Which pressure gives Si5Ge (P3m1) the desired mean nearest-neighbour distance

The goal is a mean nearest-neighbour distance of 2.3532 Å for Si5Ge (P3m1), within 0.0010 Å. We vary the pressure and calculate with PBEsol in GPAW 26.7.0. Calculations are available only at 0, 1, 2 and 3 GPa.

We start at 0 GPa. This gives 2.3609 Å. The current result is too high. It is known that pressure usually brings the atoms closer together. The search therefore moves to 1 GPa, which gives 2.3526 Å. The result lies within the tolerance. The search ends after two runs.